## Finding a target mean nearest-neighbour distance among crystals of three elements

Among 17 crystals of three elements, we seek one whose mean nearest-neighbour distance is 3.00 Å, to within 0.05 Å. Runs in CP2K 2026.2 with PBEsol give the mean nearest-neighbour distance candidate by candidate. The mean atomic mass of each candidate, known beforehand, appears below.

\begin{tabular}{lrr}
\hline
candidate & structure & mean atomic mass (u) \\
\hline
Sn5PbSe6 & C2/m & 106.21 \\
BaSnO3 & R-3c & 60.81 \\
Rh3Pb2Se2 & R-3m & 125.87 \\
Ta3NbIr4 & I4/mmm & 175.58 \\
Ti2Co3Ir3 & R-3m & 106.15 \\
CdPbTe2 & R-3m & 143.70 \\
ScGa3O6 & Cm & 35.01 \\
Y4P3S & Pm-3m & 60.08 \\
Zr2Hf3O10 & I4/mmm & 58.53 \\
B3Sb2N5 & R3m & 34.60 \\
CoPtB2 & Amm2 & 68.91 \\
SiSb2O7 & P6\_3/m & 38.36 \\
TiNi2Sb & P6\_3/mmc & 71.75 \\
AlBAs2 & P3m1 & 46.91 \\
SrAlSn & P-6m2 & 77.77 \\
ZnNi3C & Pm-3m & 50.69 \\
MgZn3F8 & Immm & 31.04 \\
\hline
\end{tabular}

The choice follows a trend seen in earlier results for crystals of three elements. Those with a higher mean atomic mass mostly have a larger mean nearest-neighbour distance.

The search begins with TiNi2Sb, whose mean nearest-neighbour distance is 2.50 Å. The value is too low. Next comes Sn5PbSe6, with a higher mean atomic mass of 106.21 u, and it gives 3.01 Å. This is the crystal sought. The search takes two runs in all.